Calculations with r2SCAN in the unnamed plane-wave code were used to determine at which share of Ni replaced by Pt the maximum atomic spin moment of AlNi3 (Cu3Au type) comes to 0.34 μB, within 0.02 μB. Runs are available at 0, 16.7, 50 and 83.3 % and at no other settings, which means the setting in question can only be one of these.

The search begins at 16.7 %, where the result is 0.44 μB. Since the value is too high and one run cannot indicate the direction, a second calculation is carried out at 50 %, with a result of 0.59 μB. That step led in the wrong direction, and a run on the opposite side, at 0 %, yields 0.34 μB. This lies within the tolerance, so the search ends here after three runs.

Taken together, the runs described above are summarized below in the order of their execution.

```
share replaced (%)  max. spin moment of an atom (μB)
16.7                                            0.44
50                                              0.59
0                                               0.34
```